GaInAsP (P3m1): determination of the strain along [0001] under uniaxial stress that yields a target volume per atom

The target is a volume per atom of 24.134 Å³ for GaInAsP (P3m1), with an accepted deviation of 0.020 Å³. The required strain along [0001] under uniaxial stress is found from a series of PET-MAD-S 1.6 calculations in UPET 0.3.1. Calculations can be performed only at -3, -2, -1 and 0 %.

The first run is made at 0 % and gives 24.285 Å³.

So far the result is too high. It is known that stretching a crystal usually gives it more volume. The search is therefore moved to -2 %, and 23.991 Å³ is obtained.

From a linear estimate based on the last two results, the target is expected near -1.0 %. The closest setting that can be used is -1 %, where 24.134 Å³ is obtained.

The search therefore ends, the target of 24.134 Å³ having been reached within the tolerance after three runs.